Setting the lattice parameter a of Ta3NbO10 (Amm2) by adjusting the share of Ta replaced by V

Problem: find the share of Ta replaced by V for which the lattice parameter a of Ta3NbO10 (Amm2) is 6.89 Å, within 0.02 Å. Method: calculations with WC, carried out in SIESTA 5.4.2. Calculations can only be carried out at the following settings: 0, 33.3, 66.7 and 100 %.

At 0 %, the first calculation gives 7.12 Å.

Next comes 33.3 %, which gives 6.99 Å. It is chosen because the first run, made at the extreme setting, gave a value that was too high, so only settings on the opposite side are left to try.

From a straight line through the two latest points, the target should be near 59 %. At 66.7 %, the nearest possible setting, we get 6.90 Å.

That result is close enough to 6.89 Å, and the search stops after three runs.